# Which of the crystals of space group C2 has the wanted minimum direct gap

Which of 9 crystals of space group C2 has a minimum direct gap of 8.61 eV, within 0.30 eV? We calculate the minimum direct gap with GLLB-SC in GPAW, one candidate at a time. PBE provides the relaxed crystal structures that these calculations start from. The known mean atomic mass of all candidates appears in the following table.

```
candidate     mean atomic mass (u)
ScAlSi2O7                     21.8
HgCdSe2                      117.7
GaTlTeSe                     120.2
Al2Cu2SbPCl2                  50.6
YSc2Al2GaN6                   32.2
K6TaNbSe16                    73.8
TeSe                         103.3
SiO2                          20.0
YInSi2O7                      33.8
```

Among crystals of space group C2, a higher mean atomic mass mostly goes with a smaller minimum direct gap, as earlier results show. The search uses this to choose its candidates. Starting with SiO2, we find a minimum direct gap of 10.17 eV. The result lies above the target. We therefore turn to YInSi2O7, whose mean atomic mass of 33.8 u is higher, and obtain 6.44 eV. The last two points, on a straight line, place the target near a mean atomic mass of 25.8 u. We choose ScAlSi2O7, whose mean atomic mass of 21.8 u comes closest, and obtain 8.15 eV. The results collected so far and the rule behind the search point to a mean atomic mass between 20.0 u and 21.8 u. The untried candidates do not reach into this window, so the search closes without a find. Of the crystals computed, ScAlSi2O7 comes closest, with 8.15 eV.